# How the biaxial strain in the (0001) plane was adjusted to set the band gap of La5YO9 (R3)

Our goal was a band gap of 3.791 eV, within 0.020 eV, for La5YO9 (R3). The question was which biaxial strain in the (0001) plane gave this, and we found out by calculation with PBEsol in SIESTA 5.4.2. The structures used here came from an earlier relaxation with PBE. We could only run calculations at 0, +1.2, +2.4 and +3.6 %, so we limited the search to these settings.

We began with a run at 0 %, which gave 3.863 eV.
We had started at one end of the range, and the result there was already too high. Because no setting lay further out on that side, the search could only continue in the other direction. The next run used +1.2 % and returned 3.750 eV.
We had run out of settings to try. The two neighbouring settings 0 % and +1.2 % bracketed the target of 3.791 eV, yet both missed the tolerance. Of the two, +1.2 % came closer, giving 3.750 eV. A linear estimate between them put the target at roughly +0.8 %.